Searching crystals that contain oxygen for a wanted density

Question: which of 15 crystals that contain oxygen reaches a density of 5.858 g/cm³, to within 0.100 g/cm³? Candidates are run one after another with AM05 in SIESTA 5.4.2. Here is the mean atomic mass of every candidate, known beforehand:

| candidate | structure | mean atomic mass (u) |
|---|---|---|
| SrCaCu2O4 | P4/mmm | 39.85 |
| InCuO2 | R-3m | 52.59 |
| GeSnO3 | Amm2 | 47.87 |
| Sr2ZrTiO6 | I4/m | 41.03 |
| Mg2TaAlO6 | Fm-3m | 35.25 |
| BaSrZr2O6 | P4/mmm | 50.34 |
| TiO2 | Pbcn | 26.62 |
| GeSn3O8 | R3m | 46.40 |
| KNaSeO4 | P-3m1 | 29.29 |
| Rb2S3N2O3 | Pm | 34.31 |
| NbGaO4 | I-4m2 | 37.77 |
| NaO | P-62m | 19.49 |
| MgZnO2 | Pmc2_1 | 30.42 |
| SiO2 | P3_221 | 20.03 |
| HfW2MoO8 | P2/m | 64.18 |

The choice is guided by earlier results for crystals that contain oxygen, where the density is mostly higher when the mean atomic mass is higher.

1. First up is TiO2. Its density comes out at 4.335 g/cm³.
2. Since that is too low, we pick NbGaO4, whose mean atomic mass is higher at 37.77 u. Its result is 5.054 g/cm³.
3. From the last two results, a straight line suggests a mean atomic mass of roughly 50.24 u. We try BaSrZr2O6 (50.34 u), the nearest remaining, and get 5.799 g/cm³.

This crystal is the one we were after, and the search ends.